The question is at which share of S replaced by Se the lattice parameter a of Sn2Pb3S5 (C2/m) reaches 14.2271 Å, within 0.0200 Å. Calculations with r2SCAN in VASP answer it. Runs are available only at 0, 40, 60, 80 and 100 %.

A first run is made at 60 %. The result is 14.1073 Å. This lies below the target. To find the direction, a second run is made at 0 %. The result is 13.8712 Å. Moving this way made the value worse. So 80 %, on the other side, is tried next. It gives 14.2236 Å. With this, the target is reached. Three runs were needed in total.